Choosing from films with (010) faces by ionisation energy

To find which of 8 films with (010) faces comes within 0.100 eV of an ionisation energy of 8.331 eV, I ran PBEsol in GPAW 26.7.0 for one candidate at a time. The crystal structures had been relaxed with HSE06 before these calculations.

For each candidate, the band gap is known from previous calculations:

```json
[
  {"candidate": "NbAlO4(010)", "crystal structure": "P2_12_12", "film": "9.9 Å", "band gap (eV)": 2.2},
  {"candidate": "Sr2MgSb2(010)", "crystal structure": "Cmc2_1", "film": "8.8 Å", "band gap (eV)": 0.8},
  {"candidate": "TaGaO4(010)", "crystal structure": "P2/c", "film": "16.7 Å", "band gap (eV)": 3.1},
  {"candidate": "BaMgF4(010)", "crystal structure": "Cmc2_1", "film": "21.9 Å", "band gap (eV)": 6.4},
  {"candidate": "Ba2SrS3(010)", "crystal structure": "Immm", "film": "9.3 Å", "band gap (eV)": 2.1},
  {"candidate": "Al4GaAsP4(010)", "crystal structure": "Cm", "film": "5.8 Å", "band gap (eV)": 0.4},
  {"candidate": "Ga2In2Te5S(010)", "crystal structure": "Cm", "film": "4.2 Å", "band gap (eV)": 1.2},
  {"candidate": "GaHO2(010)", "crystal structure": "Pnma", "film": "4.5 Å", "band gap (eV)": 2.9}
]
```

For films with (010) faces, earlier results show a higher ionisation energy mostly in those with a larger band gap. The search follows this.

First candidate: NbAlO4(010), giving 6.571 eV. The value is too low, so a larger band gap is needed. GaHO2(010), at 2.9 eV, gives 8.262 eV. So this crystal is the one that was wanted, and no further candidates need to be checked.